### Search over biaxial strain in the (001) plane for a chosen strain normal to the plane of CaMnF4 (I4/mcm)

A strain normal to the plane of -1.11 %, within 0.10 %, is targeted for CaMnF4 (I4/mcm) by varying the biaxial strain in the (001) plane. All runs were made in SevenNet with SevenNet-l3i5. Apart from -2.4, -1.2, +1.2 and +2.4 %, no settings are accessible to the runs.

Starting at -1.2 %, the result is 0.58 %. The value so far is too high. Since a crystal that is stretched in a plane usually gets thinner across it, the next run uses +2.4 %, which gives -1.16 %. The target of -1.11 % is thus met within tolerance, and the search stops here. An interpolation between the calculated points places exactly -1.11 % at roughly +2.30 %.